## Locating a specified formation energy among crystals of space group P6/mmm that contain cobalt

For 9 crystals of space group P6/mmm that contain cobalt, the formation energy is calculated with MACE-MPA-0 in MACE 0.3.16, candidate by candidate, until one reaches 0.2180 eV/atom within 0.0100 eV/atom.

Earlier calculations give the volume per atom of each candidate, listed below.

| candidate | volume per atom (Å³) |
|---|---|
| FeCoSn2 | 17.38 |
| CoSb | 17.25 |
| LaCo5 | 14.59 |
| ScCo5 | 13.04 |
| HfAl2Co3 | 13.60 |
| TiCo6Ge6 | 13.14 |
| YCo5 | 13.83 |
| YZrCo6B4 | 10.53 |
| CaLi9Co2 | 18.01 |

Among crystals of space group P6/mmm that contain cobalt, a larger volume per atom mostly goes with a higher formation energy, according to earlier results. This guides the choice of candidates.

The search starts with YCo5, which gives -0.1041 eV/atom. Too low. The next candidate, FeCoSn2, has a larger volume per atom of 17.38 Å³ and gives -0.0690 eV/atom. To raise the result, the search moves to a larger volume per atom, choosing CaLi9Co2 (18.01 Å³). Its result is 0.2207 eV/atom. That is within the tolerance, which ends the search with this crystal.